**Choosing the share of W replaced by In for a desired lattice parameter a in W (bcc)**

At which share of W replaced by In does the lattice parameter a of W (bcc) come to 3.497 Å, within 0.030 Å? This is determined here with PBE calculations carried out in the unnamed plane-wave code. It should be kept in mind that the runs are restricted to the settings 0, 25, 50, 75 and 100 %.

The search begins at 50 %, where the result is 3.318 Å. The result so far is too low, but with only one point the direction of change is not yet known. A second run at 100 % gives 3.814 Å.

By a linear estimate from the two most recent runs, the target lies at about 68 %. The calculation at the nearest available setting, 75 %, gives 3.515 Å. The value now agrees with the target of 3.497 Å within the tolerance, and the search is complete after three runs.